The task is to identify which of 12 crystals that contain antimony has a minimum direct gap of 3.48 eV within 0.09 eV. Candidates are calculated one after another with rSCAN, using VASP 6.6.1. The crystal structures were relaxed beforehand with PBE.

The following table gives the known mean atomic mass of each candidate.

```
candidate	structure	mean atomic mass (u)
Li2NbSbO6	R-3	32.45
Al6Sb3AsP2	Cm	55.34
Sr2AlSbO6	Fm-3m	42.00
GaAgSbCl	R3m	83.70
ScAlSb2	R3m	78.86
Sb2Te2Se	Pm	115.54
Na2Ca6BiSbO12	R-3	36.78
Tl3SbCl6	Fm-3m	94.76
Y4SbClO4	P2/m	57.68
Ba6Na2BiSbO12	R-3	63.30
AlSb	zinc blende	74.37
AlGa4Sb5	I-4m2	91.47
```

In earlier results for crystals that contain antimony, the mean atomic mass and the minimum direct gap mostly change in opposite directions. This relation, limited to crystals that contain antimony, served as a guide in the search.

1. The first candidate is Al6Sb3AsP2, for which a minimum direct gap of 0.74 eV is obtained.
2. With the result below the target, Li2NbSbO6 is selected next for its lower mean atomic mass of 32.45 u. This yields 3.50 eV.

This is within the tolerance of the target, 3.48 eV, and this crystal is therefore identified as the one sought. The search ended after two runs.